### Search among point defects in crystals that contain silicon by maximum gap near the Fermi level

Which of 11 point defects in crystals that contain silicon has a maximum gap near the Fermi level of 1.2 eV, within 0.2 eV? The maximum gap near the Fermi level is calculated for one candidate at a time with r2SCAN+D4 in the unnamed plane-wave code. From earlier calculations, the distance to the site's neighbours of every candidate is already known, as listed below.

| candidate | crystal structure | defect | mean distance to neighbours (Å) |
|---|---|---|---|
| CdCuAgSiTe4 | I-4 | Bi-doped, cell of 40 atoms | 2.95 |
| ZnAg2SiS4 | Pc | In-doped, cell of 32 atoms | 2.63 |
| SiO2 | P4_12_12 | P-doped, cell of 48 atoms | 1.54 |
| Sr3SiO | Pnma | S-doped, cell of 40 atoms | 2.80 |
| ZnAg2SiTe4 | I-4 | Ga-doped, cell of 40 atoms | 2.62 |
| Ca2SiO4 | I4/mmm | 5% Se | 2.30 |
| SiSe2 | Ibam | In-doped, cell of 48 atoms | 2.58 |
| InCuSiSe4 | I-4 | Ga-doped, cell of 35 atoms | 2.41 |
| Ca3SiO | Imma | P-doped, cell of 30 atoms | 2.59 |
| BaSi2 | Pnma | 3.12% Cl | 3.13 |
| Mg2Si | antifluorite | Ag-doped, cell of 48 atoms | 2.76 |

In earlier results for point defects in crystals that contain silicon, those with a larger distance to the site's neighbours were mostly the ones with a smaller maximum gap near the Fermi level. This is used to pick the next candidate.

The search begins with S-doped Sr3SiO, which gives 0.8 eV.

The next candidate, Ag-doped Mg2Si, has a smaller distance to the site's neighbours (2.76 Å), as the last result was too low. It gives 0.5 eV.

The result for Ag-doped Mg2Si moved away from the target, against the rule of thumb, so the distance to the site's neighbours is not all that counts. The search continues. With the value below the target, Ga-doped ZnAg2SiTe4 is tried next for its smaller distance to the site's neighbours of 2.62 Å. The result is 1.1 eV.

Since the result falls within the tolerance of the target, this crystal is the answer and the search ends.